Which of 9 crystals of two elements has an elastic constant C11 of 271.2 GPa, within 20.0 GPa? The elastic constant C11 is calculated for one candidate at a time, with r2SCAN in the unnamed code.

Below is the volume per atom of each candidate, taken from earlier calculations.

| candidate | structure | volume per atom (Å³) |
|---|---|---|
| IrAs3 | Im-3 | 19.3 |
| TiMo2 | I4/mmm | 15.7 |
| HfAl2 | P6/mmm | 17.4 |
| SiSn | P-6m2 | 27.1 |
| TaW3 | P4_2/mmc | 16.6 |
| ZnPt | P4/mmm | 14.2 |
| LiNi8 | I4/mmm | 10.6 |
| Mg2Ge | antifluorite | 21.5 |
| WB | I4_1/amd | 10.3 |

For crystals of two elements, earlier results help. When the volume per atom is larger, the elastic constant C11 is mostly lower. The choice follows this trend.

1. Candidate one is SiSn. Its calculated elastic constant C11 is 126.8 GPa.
2. That is too low. So a crystal with a smaller volume per atom comes next: Mg2Ge, whose volume per atom is 21.5 Å³. It gives 124.2 GPa.
3. Mg2Ge did not follow the trend. Its result lies further from the target. Clearly volume per atom is only part of the picture. The search goes on. Since the value is too low, a crystal with a smaller volume per atom comes next. That is TaW3, at 16.6 Å³, and it yields 555.7 GPa.
4. The linear estimate is a volume per atom of about 19.8 Å³. Nearest among the rest is IrAs3, with 19.3 Å³. Its result is 284.9 GPa.

The result matches 271.2 GPa within the tolerance. The search among the crystals stops here.